## The volume per atom of AlGaIn4Sb6 (P3m1) as a function of biaxial strain in the (0001) plane

We want to find the biaxial strain in the (0001) plane at which the volume per atom of AlGaIn4Sb6 (P3m1) comes to 33.232 Å³, to within 0.060 Å³, and use PBE calculations in VASP 6.6.1 for this purpose. Runs exist for -2.4, -1.6, -0.8 and 0 % and for no other settings, so the question has to be answered on this grid.

At 0 %, the starting point, the result is 34.386 Å³.

As stretching a crystal usually gives it more volume, and the present value is too high, the search moves towards −1.6 %. With this setting we obtain 33.598 Å³.

A linear estimate based on the last two runs places the target at roughly −2.34 %. At −2.4 %, the closest setting we can use, the result is 33.203 Å³.

This result is close enough to the target of 33.232 Å³, and the search stops after three runs.